In this exercise, we search 10 crystals that contain gallium for one with an elastic constant C13 of 97 GPa, to within 4 GPa. Each candidate is calculated separately with PET-OMAD-S in UPET.

For each candidate, the mean nearest-neighbour distance is known from earlier calculations, as shown in the table.

```
candidate    structure  mean nearest-neighbour distance (Å)
Al2GaIn2N5       I-4m2                                1.986
AlGa4P5          I-4m2                                2.357
Al6GaBN8         P-42m                                1.810
Ga2HgTe4         I-42m                                2.675
Ga2SbP            P3m1                                2.433
AlGa2In2P5       I-4m2                                2.420
LiGaS2           I-42d                                2.312
Mg2GaIn3O8        R-3m                                2.046
Ga2InBi3          P3m1                                2.768
Al3Ga5As5P3       P3m1                                2.406
```

Earlier results for crystals that contain gallium show that those with a larger mean nearest-neighbour distance mostly have a lower elastic constant C13. We use this to guide the choice. The first candidate is LiGaS2, and its elastic constant C13 comes out as 39 GPa. Too low. Next is Al2GaIn2N5, whose mean nearest-neighbour distance is smaller, at 1.986 Å. Its result is 135 GPa. The last two results, joined by a straight line, point to a mean nearest-neighbour distance of about 2.115 Å. Among those left, Mg2GaIn3O8 is closest at 2.046 Å. It gives 99 GPa. This is within the tolerance, so this crystal is the one we were looking for.